Problem: which of 9 crystals of space group I-4 has a band gap of 1.574 eV, within 0.100 eV? We calculate the band gap one candidate at a time, with PBE in VASP.

Earlier calculations provide one number per candidate, the mean nearest-neighbour distance. The table shows them.

```
candidate	mean nearest-neighbour distance (Å)
CsP4F13	1.7561
Si9C	2.1437
SrCaWMoO8	1.9218
Mg2SiSnP4	2.3746
Al5AsN4	1.9684
Li2CdSiSe4	2.4221
GaInCu2S4	2.3450
K2ZnSiSe4	2.5900
SrCaTiSnO6	2.0951
```

Earlier results give us a guide for crystals of space group I-4. In them, the mean nearest-neighbour distance and the band gap mostly move in opposite directions. So a larger mean nearest-neighbour distance points to a smaller band gap.

We start with CsP4F13. The calculation gives 4.644 eV. Too high. Next comes Mg2SiSnP4, with a larger mean nearest-neighbour distance of 2.3746 Å. It yields 1.642 eV. That is close enough to 1.574 eV. This crystal is our answer.